The density of crystals of space group P-6m2 and the choice of a candidate

Calculations with PBE in VASP are made for one candidate after another, to find which of 11 crystals of space group P-6m2 has a density of 6.0 g/cm³ within 0.3 g/cm³.

Known values of the mean atomic mass for the candidates are as follows.

```
candidate,mean atomic mass (u)
HfTi2Ge3,82.0
Mg3BeS,22.8
CsLi2,48.9
DyBe2F2,43.7
LiCl,21.2
LuSeBr,111.3
In2SiH2,51.9
AlRu5,88.7
AlO2,19.7
ZrCl5,44.7
LuGeO,87.9
```

Earlier results for crystals of space group P-6m2 show that those with a higher mean atomic mass mostly have a higher density. This guides the choice of candidates. First, DyBe2F2 is calculated, giving 3.1 g/cm³. As the value is below the target, HfTi2Ge3 is tried next, having a higher mean atomic mass (82.0 u). It yields 6.8 g/cm³. Since the result is too high, In2SiH2 is chosen next for its lower mean atomic mass of 51.9 u. The result is 4.4 g/cm³. Status: no match. Wanted mean atomic mass: between 51.9 u and 82.0 u, as inferred from the results so far and the search rule. Untried candidates in that range: none. Closest result: HfTi2Ge3, 6.8 g/cm³.